Using PET-MAD-S 1.6 in UPET, I calculate the Debye temperature of 11 crystals of three elements one at a time until one reaches 213.9 K within 20.0 K.

I list below the known volume per atom of the candidates, as obtained in earlier calculations.

| candidate | volume per atom (Å³) |
|---|---|
| NaMgBi (P4/nmm) | 28.9 |
| Si4GeC (Imm2) | 16.7 |
| Si2GeC (P-4m2) | 14.9 |
| Zr2SiN4 (I-42d) | 12.6 |
| CuAg5Sn6 (R-3) | 22.5 |
| Al5SbP4 (Imm2) | 22.1 |
| Si5Ge6Sn (P3m1) | 22.5 |
| Hf3CN2 (P-3m1) | 12.0 |
| Ti2SiGe (C2/m) | 15.2 |
| W2Si3Ge (Amm2) | 13.8 |
| Ga2TeS (R-3m) | 21.5 |

In earlier results for crystals of three elements, the Debye temperature mostly went down when the volume per atom went up. This guides the search. The first candidate is Hf3CN2, with a Debye temperature of 483.3 K. The result is above the target. Next is Ga2TeS, with a larger volume per atom of 21.5 Å³, which gives 235.7 K. Above the target. A crystal with a larger volume per atom comes next, Al5SbP4 with 22.1 Å³, giving 450.9 K. The rule of thumb fails for Al5SbP4: its result is further from the target. So the volume per atom does not settle it, and I keep searching. Since the result is too high, we turn to NaMgBi, which has a larger volume per atom (28.9 Å³). It gives 206.6 K. This crystal meets the target, and I end the search.